Goal: a lattice parameter c of 5.574 Å for Ga2InP3 (Imm2), within 0.009 Å, set by pressure. All runs are PBEsol calculations in Quantum ESPRESSO. Calculations can be set up at 0, 2, 4 and 8 GPa and at no other settings.

A first calculation at 0 GPa yields 5.593 Å. Pressure usually shortens the lattice parameters. As the value is too high, 4 GPa is the next setting to try. It gives 5.510 Å.

The target lies between the results at 0 GPa and 4 GPa. The next run, at 2 GPa, gives 5.550 Å. Look at 0 GPa and 2 GPa. No other setting lies between them. The target of 5.574 Å falls between their results. But both results miss the tolerance. So the search ends with 0 GPa as the closest, at 5.593 Å. Drawing a straight line between the two results gives about 0.9 GPa.

The table below lists all runs described above, in the order in which they were made.

| pressure (GPa) | c (Å) |
|---|---|
| 0 | 5.593 |
| 4 | 5.510 |
| 2 | 5.550 |